We determine at what biaxial strain in the (001) plane the density of Ga3InO6 (Cm) comes to 5.52 g/cm³ within a tolerance of 0.02 g/cm³. The calculations are carried out with GFN1-xTB in tblite. Within the present set of calculations, the setting can take only the values 0, +1.5, +3 and +4.5 %, and values in between are not accessible.

The first run, at 0 %, gives 5.88 g/cm³. As the current result is too high and stretching a crystal usually lowers its density, the search continues on the side this indicates, with +1.5 %. That run gives 5.76 g/cm³. Fitting a straight line to the last two results suggests a setting of about +4.5 %. The run at +4.5 %, which is closest to this estimate, gives 5.52 g/cm³. The result therefore agrees with the target of 5.52 g/cm³ within the tolerance, and no further runs are needed.